Question: which of 9 crystals of space group R3 has an effective electron mass of 0.19 mₑ, within 0.01 mₑ? The effective electron mass is calculated one candidate at a time with r2SCAN+D4 in the unnamed code. Each candidate's band gap is already known from earlier calculations, as listed below.

| candidate | band gap (eV) |
|---|---|
| Mg5ZnSe6 | 3.08 |
| Al2GaInO6 | 4.05 |
| Ag3SI | 0.98 |
| Li3SI | 4.14 |
| K3SI | 2.24 |
| AlGa4InAs6 | 0.87 |
| AlGa4InP6 | 1.73 |
| SiBPN4 | 4.81 |
| AlGa4InN6 | 2.20 |

The choice of candidates follows a trend seen earlier for crystals of space group R3. Those with a larger band gap mostly have a larger effective electron mass. Starting with K3SI: 0.39 mₑ. To bring the value down, AlGa4InP6 is chosen for its smaller band gap (1.73 eV). Result: 0.17 mₑ. From the last two results on a straight line, the target lies at about 1.78 eV in band gap. The run on AlGa4InN6 (2.20 eV) gives 0.19 mₑ. AlGa4InN6 is within tolerance (0.19 mₑ). Total: three runs.